I looked for the pressure at which the density of NbN (rock salt) reaches 8.91 g/cm³, within 0.06 g/cm³, by calculating it with r2SCAN in the unnamed code. Only -2, -1, 0, 1.8, 4.2, 9, 18, 30, 45 and 60 GPa can be used as settings.

A first run at -1 GPa results in 8.25 g/cm³. The value so far is too low. Since pressure raises the density, I moved to 4.2 GPa, which gave 8.38 g/cm³. A linear estimate from the last two points gives about 25.4 GPa, so I chose the nearest available setting, 30 GPa. This yields 8.95 g/cm³. That is close enough to the target of 8.91 g/cm³, and no further runs were needed.